Here 10 crystals that contain tellurium are searched for a maximum zone-centre phonon frequency without LO shift of 269.91 cm⁻¹, within 5.00 cm⁻¹, with one candidate at a time calculated by PBE+D3(BJ) in CP2K.

The following table gives the known mean atomic mass of each candidate.

```
candidate	structure	mean atomic mass (u)
CdTe	zinc blende	120.00
Cd2TeSe	R3m	107.85
ZnPbTe2	P-4m2	131.94
ZnTe	P6_422	96.49
Cd4TeSeS2	Pm	90.04
InTe	P6_3/mmc	121.21
Bi2Sb2Te3Se3	Pm	128.12
BiSbTe3	R3m	142.71
Ga2TeS2	I4/mmm	66.23
Zn4TeS3	Cm	60.66
```

Among crystals that contain tellurium, a higher mean atomic mass has mostly gone with a lower maximum zone-centre phonon frequency without LO shift in earlier results, and this guides the search. First comes Ga2TeS2, with a maximum zone-centre phonon frequency without LO shift of 279.52 cm⁻¹. Since the result is too high, the next candidate has a higher mean atomic mass. This is Cd4TeSeS2, at 90.04 u, and it gives 266.65 cm⁻¹. Since this is within the tolerance of the target value, this crystal is the one that was looked for, found after two runs.